**Finding the biaxial strain in the (001) plane at which SiO2 (Ima2) reaches a given minimum direct gap**

The target is a minimum direct gap of 7.42 eV for SiO2 (Ima2), within 0.01 eV, and the setting to find is the biaxial strain in the (001) plane. The runs used HSE06@PBE in GPAW. These values rest on structures relaxed with PBEsol. Settings other than -1.6, -0.8, 0, +0.8 and +1.6 % cannot be run.

The first setting is 0 %. The result is 7.69 eV. Since the result is too high and a single run shows no direction, I ran +1.6 % next. It gives 7.42 eV. This lies within the tolerance of the target, which ends the search.